I ask at which share of Na replaced by Li the density of NaI (rock salt) reaches 3.86 g/cm³, within 0.03 g/cm³, and answer this with PBEsol calculations in the unnamed plane-wave code. Calculations were feasible at 0, 25, 75 and 100 % and at no other setting.

I begin at 0 %, where I find 3.79 g/cm³. My first result, obtained at one limit of the settings, was below the target. With only one direction left to explore, I ran 75 % next and obtained 4.13 g/cm³.

Following a straight line through the last two runs, the target should lie near 15 %. The nearest available setting, 25 %, gives 3.88 g/cm³. This is close enough to 3.86 g/cm³ to meet the tolerance, and I stopped there.